## Dependence of the volume per atom of Pb3SeS2 (P-3m1) on strain along [0001] under uniaxial stress

The aim was to find the strain along [0001] under uniaxial stress at which the volume per atom of Pb3SeS2 (P-3m1) reached 26.534 Å³, within 0.010 Å³. This was determined by calculations with PBEsol in Quantum ESPRESSO 7.5. Only the settings -0.75, 0, +0.75 and +1.5 % were accessible to the calculations.

The search began at +0.75 %, where the result was 26.563 Å³.

The current value was too high, and because stretching a crystal usually gives it more volume, the search turned to the side this implied. At 0 % the result was 26.503 Å³.

Between the neighbouring settings 0 % and +0.75 % the value passed the target of 26.534 Å³, yet both results remained outside the tolerance. Setting +0.75 % gave the closest value, 26.563 Å³, and a straight line through the two results reached the target near +0.39 %.